# Finding the biaxial strain in the (0001) plane at which Ge2As2Te5 (P-3m1) reaches a set density

Calculations with rev-vdW-DF2 in Quantum ESPRESSO determine at which biaxial strain in the (0001) plane the density of Ge2As2Te5 (P-3m1) reaches 6.32 g/cm³, to within 0.01 g/cm³. The accessible settings are limited to -3, -2, -1 and 0 %.

At -2 %, the first run yields 6.34 g/cm³. It is known that stretching a crystal usually lowers its density. The value so far is too high, so the search continues with -1 %, which yields 6.29 g/cm³. Between -2 % and -1 % the result crosses 6.32 g/cm³, yet neither setting falls within tolerance. The nearer of the two is -2 %, giving 6.34 g/cm³. Interpolating linearly between them gives about -1.6 % for the target.